# Selecting among crystals of space group Imm2 by effective electron mass

Among 13 crystals of space group Imm2, one with an effective electron mass of 0.242 mₑ, within 0.020 mₑ, is sought. Calculations use PBEsol in the unnamed code, one candidate per run. The table lists the minimum direct gap of every candidate, taken from earlier calculations.

| candidate | minimum direct gap (eV) |
|---|---|
| MgSiO3 | 4.567 |
| Al5Sb2As3 | 0.660 |
| AlBi3O6 | 1.712 |
| ZnCdHgS3 | 0.600 |
| BaHf2PbO6 | 3.855 |
| SrHf2PbO6 | 3.582 |
| Zn3Te2Se | 1.031 |
| LuYSc2O6 | 3.390 |
| Si7Ge3 | 0.327 |
| CaHf2PbO6 | 3.436 |
| ScAlInAs3 | 1.132 |
| AlGaInAs3 | 0.451 |
| Zr3Ge3N8 | 1.152 |

For crystals of space group Imm2, earlier results link a larger minimum direct gap to a larger effective electron mass in most cases. This trend guides which candidate comes next.

1. The first candidate is Al5Sb2As3, with an effective electron mass of 0.328 mₑ.
2. The result is above target. Next is Si7Ge3, with a smaller minimum direct gap of 0.327 eV, giving 0.235 mₑ.

This is close enough to 0.242 mₑ. The crystal sought has been found after two runs.